## Screening of crystals that contain silicon for a target formation energy

A search is made among 14 crystals that contain silicon for a formation energy of -0.973 eV/atom, within 0.100 eV/atom. One candidate at a time is calculated, with PBE in VASP.

Known volume per atom of the candidates, from previous calculations:

| candidate | structure | volume per atom (Å³) |
|---|---|---|
| Zr2HfSi2GeN8 | Pm | 14.14 |
| YPt2Si2 | I4/mmm | 17.35 |
| Mg2TiSiO6 | R3 | 9.74 |
| TmFe2SiC | Cmcm | 12.86 |
| SrGaSiH | P3m1 | 19.02 |
| MgGa2SiO6 | P-6m2 | 10.45 |
| Pd3IrSi4 | Pm | 14.90 |
| Ti2V2Si3Ge | Pm | 14.41 |
| Er2Al6NiSi4 | R-3m | 18.75 |
| Lu2SiGeO7 | Cm | 13.23 |
| Zr3WSi5Ge3 | P2 | 16.42 |
| SiSn3 | P6_3mc | 32.15 |
| LiOsSi2O6 | Fm-3m | 11.20 |
| LaFe2SiB | Cmcm | 15.00 |

Among crystals that contain silicon, a larger volume per atom has mostly gone with a higher formation energy in earlier results. The choice is guided by this.

First candidate: LaFe2SiB. Result: -0.314 eV/atom. To bring the result down, MgGa2SiO6 is calculated next, with a smaller volume per atom of 10.45 Å³. It gives -1.983 eV/atom. The last two results, joined by a straight line, point to a volume per atom of about 13.20 Å³. Nearest among those left is Lu2SiGeO7 (13.23 Å³), which gives -2.967 eV/atom. For Lu2SiGeO7, the result went the wrong way, contrary to expectation from the volume per atom. Other factors evidently play a part. The search is continued. Since the last value falls short of the target, a candidate with a larger volume per atom is chosen. Pd3IrSi4 (14.90 Å³) gives -0.593 eV/atom. A linear estimate from the last two results places the target near a volume per atom of 14.63 Å³. The closest remaining candidate, Ti2V2Si3Ge at 14.41 Å³, gives -0.507 eV/atom. The rule of thumb fails for Ti2V2Si3Ge: its result lies further from the target. The volume per atom therefore does not decide alone. More candidates follow. Since the last value exceeds the target, a candidate with a smaller volume per atom is chosen. Zr2HfSi2GeN8 (14.14 Å³) gives -0.972 eV/atom. The crystal sought has been found.